Using the unnamed code with r2SCAN+rVV10, candidates from 10 bismuth-doped crystals are calculated one by one until the change in volume per atom matches 3.09 % within 0.20 %.

From earlier calculations, the distance to the site's neighbours is already known for each candidate:

```
candidate    crystal structure                      defect  mean distance to neighbours (Å)
CaTiGeO5                  C2/c  Bi-doped, cell of 32 atoms                           2.0887
WMo2Te4Se2               P-6m2  Bi-doped, cell of 36 atoms                           2.8621
ZnS                   wurtzite  Bi-doped, cell of 36 atoms                           2.7513
Ge3SnSe3S                   Pm  Bi-doped, cell of 32 atoms                           2.7799
Mg3Zn2O5                I4/mmm  Bi-doped, cell of 50 atoms                           2.3086
SiN2                      Pa-3  Bi-doped, cell of 48 atoms                           2.1860
La2MgGeO6                  R-3  Bi-doped, cell of 70 atoms                           2.1430
ZnAg2I4                 Pmn2_1  Bi-doped, cell of 28 atoms                           3.1479
HgSe               zinc blende  Bi-doped, cell of 32 atoms                           2.7781
Sn4Pb2Se3S3                 Pm  Bi-doped, cell of 24 atoms                           3.0821
```

The choice is guided by earlier results for bismuth-doped crystals, where a smaller change in volume per atom is mostly found together with a larger distance to the site's neighbours.

The search begins with Bi-doped Mg3Zn2O5, whose change in volume per atom is 5.00 %. With the value above the target, Bi-doped HgSe is chosen for its larger distance to the site's neighbours of 2.7781 Å. It yields 1.48 %. That is too low, so the next candidate should have a smaller distance to the site's neighbours: Bi-doped ZnS, with 2.7513 Å. It gives 3.04 %. That is within the tolerance, so this crystal is the answer, found after three runs.